At which biaxial strain in the (0001) plane does the volume per atom of Zr3CN (R-3) reach 14.19 Å³, within 0.03 Å³? We answer this with calculations using PBEsol in Quantum ESPRESSO 7.5. For this question, the runs are limited to -3, -2, -1 and 0 %. Other settings cannot be computed here.

We start at 0 % and get 14.56 Å³.

So far the value is too high. Here some physics helps: stretching a crystal usually gives it more volume. Following that, we try −2 % and get 14.19 Å³.

Good, that lies within the tolerance of the target value. The search ends here.